We look for the strain along [001] under uniaxial stress that brings the volume per atom of Zn2SiGeN4 (Pc) to 10.655 Å³ within 0.010 Å³, using PBEsol in VASP 6.6.1. The set of possible settings consists of -2.4, -1.2, 0, +1.2 and +2.4 % and nothing in between.

The search begins at 0 %, which gives 10.790 Å³.
We know that stretching a crystal usually gives it more volume. With the current value too high, this points to −1.2 %, which yields 10.725 Å³.
The last two runs, joined by a straight line, reach the target near −2.5 %. The run at −2.4 %, the nearest setting, returns 10.661 Å³.
With this run the target 10.655 Å³ is met within the tolerance. The search is complete after three runs.